### Adjusting the biaxial strain in the (0001) plane to bring ScTaC2 (R-3m) to a target mean nearest-neighbour distance

At what biaxial strain in the (0001) plane does the mean nearest-neighbour distance of ScTaC2 (R-3m) reach 2.2513 Å, within 0.0010 Å? To be settled by PBE calculations in CP2K 2026.2. The available settings are -0.8, 0, +0.8 and +1.6 %. No runs are possible between or beyond them.

Starting at 0 % gives 2.2433 Å.

The result is too low, and stretching a crystal usually moves its atoms apart. Moved to +0.8 % accordingly, which gives 2.2518 Å.

That meets the target of 2.2513 Å within tolerance. No further runs needed.

By interpolation between the runs, the setting for exactly 2.2513 Å is about +0.753 %.